**Search over shear strain between [010] and [100] for a target mean nearest-neighbour distance of WP2 (C2/m)**

This search looked for the shear strain between [010] and [100] that brought the mean nearest-neighbour distance of WP2 (C2/m) to 2.3767 Å, within 0.0005 Å, using r2SCAN calculations in VASP. No runs were possible at settings other than 0, +1.12, +2.25 and +3.38 %.

A first run was made at +1.12 %, giving 2.3801 Å.

Since the result was too high and a single run did not show the direction, +2.25 % was tried next. The value there was 2.3769 Å. This met the target within the tolerance. In all, two runs were made.